**Screening crystals of space group P-6m2 that contain oxygen by their formation energy**

Our goal is a formation energy of -1.54 eV/atom, within 0.05 eV/atom, and the candidates are 11 crystals of space group P-6m2 that contain oxygen. Each is calculated separately with PBEsol using ABINIT. The following table gives the known mean atomic mass of each candidate.

```json
[
  {"candidate": "ScTaCO", "mean atomic mass (u)": 63.48},
  {"candidate": "Sc2InCuO4", "mean atomic mass (u)": 41.53},
  {"candidate": "Al2InCuO4", "mean atomic mass (u)": 37.04},
  {"candidate": "AlGaIn2O6", "mean atomic mass (u)": 42.23},
  {"candidate": "Al2GaInO6", "mean atomic mass (u)": 33.45},
  {"candidate": "ScTaGeO", "mean atomic mass (u)": 78.63},
  {"candidate": "Sc2GaInO6", "mean atomic mass (u)": 37.04},
  {"candidate": "GaInBi2O6", "mean atomic mass (u)": 69.85},
  {"candidate": "Y2GaInO6", "mean atomic mass (u)": 45.83},
  {"candidate": "Mg3ZnO4", "mean atomic mass (u)": 25.29},
  {"candidate": "MgSnO2", "mean atomic mass (u)": 43.75}
]
```

The choice of candidates is guided by what earlier results show for crystals of space group P-6m2 that contain oxygen, namely that those with a higher mean atomic mass mostly have a higher formation energy. The first candidate is ScTaGeO, and its formation energy comes out as -1.17 eV/atom. Since the value lies above the target, we turn to a crystal with a lower mean atomic mass, namely GaInBi2O6 with 69.85 u, and obtain -1.41 eV/atom. A linear estimate from the last two results places the target at a mean atomic mass of roughly 65.09 u. Among those left, ScTaCO, with 63.48 u, is nearest, and its result is -1.58 eV/atom. This crystal is therefore the one the search was looking for.